LiAuF6 (R-3): the biaxial strain in the (0001) plane that gives the wanted in-plane stress

Calculations with SevenNet-0 in SevenNet are used to find the biaxial strain in the (0001) plane at which LiAuF6 (R-3) has an in-plane stress of 0.24 GPa, to within 0.02 GPa. Calculations are available for -1.6, -0.8, +0.8 and +1.6 % only.

Starting at −1.6 %, a value of −0.48 GPa is obtained. It is known that more stretching needs more tensile stress. As the current value is too low, +0.8 % is run next and gives 0.17 GPa.

The direction was correct, though the target was not yet reached. At +1.6 %, further along, 0.23 GPa is obtained. This is within the tolerance, and the search is ended.